## Using biaxial strain in the (001) plane to adjust the density of MnRh2O4 (spinel)

For MnRh2O4 (spinel), the density depends on the biaxial strain in the (001) plane. We look for the setting that gives 6.839 g/cm³, within 0.010 g/cm³, using PBEsol in VASP. The choice is restricted. Runs are possible at -2.4, -1.2, 0, +1.2 and +2.4 %, and not at values in between.

Our first run is at 0 %. It yields 6.925 g/cm³. Here the result is too high. Since stretching a crystal usually lowers its density, we can tell where to look rather than guess. The next run uses +2.4 %, and it yields 6.816 g/cm³. The runs at 0 % and +2.4 % bracket the target. A run at +1.2 %, which lies between them, gives 6.868 g/cm³. We have now tried +1.2 % and +2.4 %, which sit next to each other among the settings. Their results lie on either side of 6.839 g/cm³, but neither is close enough. The best we can report is +2.4 %, with 6.816 g/cm³. A straight line between the two points meets the target at roughly +1.9 %.